For YGe (Cmcm), the task is to tune the thickness of a film with (010) faces until the mean nearest-neighbour distance is 2.845 Å, within 0.002 Å. Each setting is calculated with PBEsol in CP2K. We can run the calculation at 5.4, 10.8, 16.1 and 21.5 Å, but not at settings between these values.

Our first calculation was done at 21.5 Å. It gives 2.834 Å. The first run already used the setting at the end of the range, and its value came out too low. Only settings on one side remain, so the next run used 16.1 Å, which gave 2.838 Å. The direction was right, but the step was too short. At 5.4 Å, further along, the result is 2.879 Å. Since the results at 5.4 Å and 16.1 Å bracket the target, we chose 10.8 Å, which lies between them, and obtained 2.846 Å. This result is inside the tolerance, so the search is complete.

Here is the full list of runs described in this section, in the order in which they were carried out.

| thickness (Å) | mean nearest-neighbour distance (Å) |
|---|---|
| 21.5 | 2.834 |
| 16.1 | 2.838 |
| 5.4 | 2.879 |
| 10.8 | 2.846 |